## Finding the biaxial strain in the (010) plane that gives Ca3AsN (Pnma) a chosen volume per atom

Let's find the biaxial strain in the (010) plane at which the volume per atom of Ca3AsN (Pnma) hits 21.60 Å³, within 0.02 Å³. We use UPET with PET-MAD-S 1.6 for each run. Keep in mind that runs are possible only at 0, +0.5, +1 and +1.5 %, and at no other setting.

The first run is at 0 %, and it gives 21.32 Å³.

Here the physics tells us where to go: stretching a crystal usually gives it more volume. Our value is too low, so we step to +1 % and get 21.61 Å³.

That is within the tolerance, and the search stops after two runs.